Among 8 films with (10-10) faces, one is sought whose surface energy lies within 0.030 J/m² of 0.414 J/m². The surface energy is obtained candidate by candidate from PBE+D3(BJ) calculations in CP2K. The following table gives, for each candidate, the mean nearest-neighbour distance as found in earlier calculations.

| candidate | crystal structure | film | mean nearest-neighbour distance (Å) |
|---|---|---|---|
| ZnO(10-10) | wurtzite | 11.2 Å | 1.940 |
| AlGa2In3As3P3(10-10) | P31m | 6.2 Å | 2.447 |
| LiCl(10-10) | wurtzite | 6.8 Å | 2.275 |
| CuSn(10-10) | NiAs type | 3.6 Å | 2.577 |
| CdSe(10-10) | wurtzite | 7.5 Å | 2.608 |
| SnO2(10-10) | P3_121 | 7.6 Å | 1.998 |
| Al2GaB3P3N3(10-10) | P31m | 4.8 Å | 1.690 |
| CdS(10-10) | wurtzite | 3.6 Å | 2.485 |

For films with (10-10) faces, earlier calculations indicate that the surface energy is mostly lower where the mean nearest-neighbour distance is larger. The selection of candidates follows this trend.

The first candidate is Al2GaB3P3N3(10-10), with a surface energy of 1.778 J/m².

The value lies above the target, so CuSn(10-10), whose mean nearest-neighbour distance of 2.577 Å is larger, is calculated next, giving 0.991 J/m².

The result exceeds the target. The next candidate is therefore CdSe(10-10), whose mean nearest-neighbour distance is larger at 2.608 Å, and it yields 0.396 J/m².

The result falls within the tolerance of the target, so this is the crystal being sought.